Aim of this series: the pressure giving ZrO2 (P4_2/nmc) a Debye temperature of 654 K within 7 K, found from runs with r2SCAN in VASP. Only the settings 0, 5, 10, 15 and 20 GPa were available for runs.

First run at 10 GPa: 607 K. Since the value was too low and one run gave no direction, the next run was placed at 0 GPa. Result: 520 K. From a straight line through the last two points, the target lay at about 15.4 GPa. At 15 GPa, the nearest available setting, the result was 633 K. A straight line through the last two runs reached the target at about 17.8 GPa. The nearest available setting was 20 GPa, which gave 654 K. The result lay within the tolerance, so the search stopped there.